We want to find the biaxial strain in the (001) plane at which LiInTe2 (I-42d) has a density of 4.54 g/cm³, give or take 0.01 g/cm³. To do so, we run calculations with PBE in GPAW. The calculations can only be carried out at a fixed set of settings, namely 0, +1.5, +3 and +4.5 %.

At 0 %, the starting point, the result is 4.61 g/cm³.

The value so far is too high. Since stretching a crystal usually lowers its density, the next setting to try is +1.5 %, on the side this points to. It gives 4.56 g/cm³.

Continuing in the same direction, to +3 %, gives 4.51 g/cm³, since the previous step had not gone far enough.

Two adjacent settings, +1.5 % and +3 %, produce results on opposite sides of 4.54 g/cm³, but both are too far from it to count. The search therefore finds no suitable setting. The closest result belongs to +1.5 %, at 4.56 g/cm³, and linear interpolation between the two puts the target near +2.1 %.